The question is which of the 13 crystals of space group Pm that contain arsenic reaches a volume per atom of 17.222 Å³ within 0.500 Å³. Each candidate gets its own calculation with PBE in VASP. The candidates and their known mean atomic mass are as follows:

| candidate | mean atomic mass (u) |
|---|---|
| Ga5As2P2N | 57.44 |
| Al2Ga2Sb3As | 79.20 |
| Cs2AsPH4O8 | 31.48 |
| Nd2Mn3Cu9As7 | 73.79 |
| VCr7Co4As12 | 64.57 |
| Al3InAs4 | 61.93 |
| TaBiAs2O10 | 49.98 |
| AlGa3As2P2 | 55.99 |
| AlInBiAs | 106.43 |
| Ga3In3SbAsP4 | 72.85 |
| Al3B5As8 | 45.90 |
| Ga8Sb3As2P3 | 72.86 |
| GaInAsN | 68.37 |

Earlier results on crystals of space group Pm that contain arsenic give a trend. Where the mean atomic mass is higher, the volume per atom is mostly larger. The choice of candidate follows it.

The search starts with AlInBiAs, whose volume per atom is 31.136 Å³. Since this exceeds the target, the search moves to a lower mean atomic mass. Al3InAs4 has 61.93 u and gives 24.900 Å³. The result is above the target, so a crystal with a lower mean atomic mass comes next. This is Cs2AsPH4O8, with 31.48 u. Its result is 16.099 Å³. Since this falls short of the target, the search moves to a higher mean atomic mass. Al3B5As8 has 45.90 u and gives 17.334 Å³. This is the crystal sought. The search took four runs.